Goal: a band gap of 2.06 eV for AlP (zinc blende), within 0.02 eV, by choice of biaxial strain in the (110) plane. The runs are done with G0W0@PBE in ABINIT 10.8.3. The geometries used here come from earlier relaxations with PBE. The choice of settings is limited to -3, -2, -1 and 0 %.

We start at 0 % and obtain 2.36 eV. The first result, taken at an end of the range, was too high. This leaves only one direction open. Running with -1 % gives 2.23 eV.

A straight line through the last two runs reaches the target at about -2.3 %. The nearest available setting is -2 %, which gives 2.06 eV. The result lies within the tolerance, and the target of 2.06 eV is met after three runs.

All runs from this section are collected in the following table in the order they were carried out.

| strain (%) | band gap (eV) |
|---|---|
| 0 | 2.36 |
| -1 | 2.23 |
| -2 | 2.06 |